## Finding the pressure that gives TiMo (Cmmm) a chosen lattice parameter b

At what pressure does the lattice parameter b of TiMo (Cmmm) reach 4.5510 Å, to within 0.0060 Å? We answer this with calculations using PBE in VASP 6.6.1. We can carry out runs at 0, 4, 8, 12 and 16 GPa and at no other settings.

The first run, at 8 GPa, gives 4.6061 Å.
So far the value is too high. Physics gives a clear hint here: pressure usually shortens the lattice parameters. Following that hint, we move to 16 GPa and obtain 4.5533 Å.
The search is finished, since this value is close enough to 4.5510 Å. It took two runs.